Matching a required ionisation energy within films that contain germanium

The question is which of these 12 films that contain germanium has an ionisation energy of 7.5 eV, within 0.1 eV. The ionisation energy is calculated with optB86b-vdW in VASP 6.6.1, one candidate at a time. All geometries come from an earlier relaxation with PBE. Earlier calculations give the band gap for every candidate, listed below.

| candidate | crystal structure | film | band gap (eV) |
|---|---|---|---|
| In2Ge2O7(110) | C2/m | 10.6 Å | 1.46 |
| SiGe2Sn(11-20) | R3m | 8.4 Å, H-capped | 0.91 |
| ZnGeAs2(110) | I-42d | 8.1 Å | 0.39 |
| Sc2GeTe3Se(100) | Imm2 | 14.5 Å | 0.52 |
| SiGeSn2(110) | Imm2 | 12.4 Å, H-capped | 0.55 |
| Si2GeC(11-20) | P3m1 | 3.5 Å | 0.15 |
| SiGeO4(100) | P2_1 | 13.2 Å | 1.07 |
| HfGeO4(100) | Cmmm | 13.1 Å | 1.04 |
| GeO2(0001) | P3_221 | 9.6 Å | 3.26 |
| SiGe3(11-20) | P3m1 | 12.0 Å, H-capped | 0.85 |
| ZnGeP2(110) | I-42d | 9.7 Å | 0.75 |
| Ge3Sn(11-20) | R3m | 8.5 Å, H-capped | 0.60 |

Among films that contain germanium, a larger band gap has mostly gone with a higher ionisation energy in earlier results, so the next candidate is chosen accordingly. First up is SiGe2Sn(11-20). Its ionisation energy comes out at 4.7 eV. Since the value falls short, a candidate with a larger band gap comes next. That is GeO2(0001) (3.26 eV), which gives 8.4 eV. Too high. The next candidate is In2Ge2O7(110), whose band gap is smaller at 1.46 eV, and it gives 7.6 eV. With this result inside the tolerance, the search is complete after three runs.